For ReMo (P3m1), the aim is a lattice parameter c of 9.068 Å within 0.010 Å. The pressure is varied, and each setting is calculated with PBE in GPAW 26.7.0. We were able to run the calculations at 0, 4, 8 and 16 GPa, and at no other settings.

Starting at 0 GPa, we obtain 9.274 Å.

With the value too high, the choice of the next setting follows from the fact that pressure usually shortens the lattice parameters. Accordingly, 4 GPa is tried next, and it yields 9.214 Å.

Drawing a straight line through the two most recent points gives roughly 13.7 GPa for the target. The closest setting we can use is 16 GPa, and it yields 9.065 Å.

Since this matches the target of 9.068 Å within the tolerance, no further runs are needed.